The task is to find the biaxial strain in the (0001) plane at which the volume per atom of YNi5 (P6/mmm) reaches 14.04 Å³, within 0.03 Å³. We answer it with MACE-MPA-0 calculations in MACE. Calculations are available only at 0, +1, +2 and +3 %, so the answer has to be chosen from among these settings.

At +1 %, the first run gives a value of 13.86 Å³. The result up to now is too low. It is known that stretching a crystal usually gives it more volume, so the setting should be changed in that sense, and we therefore try +3 %, obtaining 14.22 Å³.

The linear estimate from the last two runs is about +2.0 %, so the next run is at the nearest available setting, +2 %. It gives 14.04 Å³. That is close enough to the target, and the search is complete after three runs.